The biaxial strain in the (001) plane at which HfO2 (P4_2/nmc) reaches a chosen band gap

Problem: find the biaxial strain in the (001) plane for which the band gap of HfO2 (P4_2/nmc) is 6.2 eV, within 0.1 eV. Method: calculations with G0W0@LDA, carried out in ABINIT. These calculations use structures that had already been relaxed with PBEsol. The available settings are 0, +1, +2 and +3 %, and no other values can be run.

The search begins with a run at 0 %, which gives 6.5 eV. Next comes +1 %, which gives 6.4 eV. It is chosen because the first run, made at the extreme setting, gave a value that was too high, so only settings on the opposite side are left to try. A linear estimate based on the last two runs gives about +3.0 %. Running at the nearest setting, +3 %, yields 6.0 eV. From a straight line through the two latest points, the target should be near +2.0 %. At +2 %, the nearest possible setting, we get 6.2 eV. This meets the target of 6.2 eV within the tolerance, and the search ends.